Which biaxial strain in the (111) plane yields the wanted band gap in AgCl (rock salt)

The goal is the biaxial strain in the (111) plane at which AgCl (rock salt) has a band gap of 0.837 eV, to within 0.004 eV. Each run uses PBE in Quantum ESPRESSO. Only -3, -2, -1 and 0 % are open to calculation.

Start at 0 %. This gives 0.918 eV. The value from the first run is too high. That run used an extreme setting, so every remaining setting lies on one side. We try -2 % next and get 0.865 eV. Assuming a straight line through the last two runs, the target falls at about -3.1 %. The nearest setting, -3 %, gives 0.835 eV. So -3 % is the answer. It gives 0.835 eV, within tolerance.